**The minimum direct gap of crystals that contain silicon: finding a suitable crystal**

The problem is to find which of 11 crystals that contain silicon has a minimum direct gap of 1.26 eV, within 0.20 eV. The minimum direct gap is calculated with r2SCAN in GPAW 26.7.0, for one candidate at a time. The geometries were not optimized anew: they had been relaxed beforehand with PBEsol.

The table below gives the mean atomic mass of every candidate, which is known beforehand.

| candidate | structure | mean atomic mass (u) |
|---|---|---|
| Si3GeO8 | P3m1 | 24 |
| HfSiO4 | Cmmm | 45 |
| SiGe | P-6m2 | 50 |
| Si5GeN8 | F-43m | 23 |
| ZnSiAs2 | I-42d | 61 |
| Si3Ge | Imm2 | 39 |
| SiGe7 | P3m1 | 67 |
| SiSnC2 | P6_3mc | 43 |
| TiSiC2 | P3m1 | 25 |
| TiSiO4 | P2/c | 23 |
| Si2Sn | I4_1/amd | 58 |

The choice is guided by a tendency seen in earlier results for crystals that contain silicon: a higher mean atomic mass mostly goes with a smaller minimum direct gap.

We begin with Si3Ge, for which the calculation gives 0.83 eV.

This is too low, so a crystal with a lower mean atomic mass is taken next: TiSiC2, with a mean atomic mass of 25 u. It gives 1.31 eV.

The value is within the tolerance of the target, and this crystal is the one sought.